The share of Ga replaced by Al at which the volume per atom of GaAs (zinc blende) attains 23.56 Å³, within 0.01 Å³, was located by means of MACE-MPA-0 calculations in MACE. Runs are available at 0, 25, 50, 75 and 100 % and at no other settings.

We began at 25 %, which yielded 23.60 Å³. With the value too high and only one run available, the direction was uncertain, so a second calculation was carried out at 0 %. It gave 23.63 Å³. A linear estimate based on the last two runs places the target near 58 %. We therefore calculated at 50 %, the closest available setting, and obtained 23.56 Å³. The result is within the tolerance, and no further runs were needed. In total the search took three runs.